Among 11 crystals of four elements, a crystal with a minimum direct gap of 2.15 eV within 0.09 eV is sought. The candidates are calculated one after another with PBE in VASP 6.6.1. For all candidates the mean atomic mass is available beforehand, as given below.

| candidate | structure | mean atomic mass (u) |
|---|---|---|
| BaZrAl2O6 | I-42m | 38 |
| K2SnPbBr6 | P4/mmm | 88 |
| ZrMn2SnO6 | R3 | 42 |
| SrHfAl2O6 | P4/mmm | 42 |
| Al2GaInN4 | P-42m | 37 |
| MgTi2ZnO6 | R3 | 28 |
| RbK3Te4Se | R3m | 88 |
| GaBSbP | R3m | 58 |
| CsAuC2N2 | R-3 | 64 |
| NaLiNb2O6 | Cmmm | 31 |
| B4Sb2AsP | P-42m | 49 |

In earlier results for crystals of four elements, crystals with a higher mean atomic mass were mostly found to have a smaller minimum direct gap, and this was taken into account in choosing the next candidate. A value of 1.24 eV is found for the first candidate, ZrMn2SnO6. The result lies below the target. Accordingly, MgTi2ZnO6, whose mean atomic mass of 28 u is lower, is calculated next and gives 3.26 eV. A linear estimate from the two most recent results suggests a mean atomic mass of roughly 36 u. The closest candidate left is Al2GaInN4, at 37 u, which yields 1.77 eV. The value is too low, and NaLiNb2O6, having a lower mean atomic mass of 31 u, is therefore examined. It gives 2.09 eV. This crystal meets the target within the tolerance and is thus the one being looked for.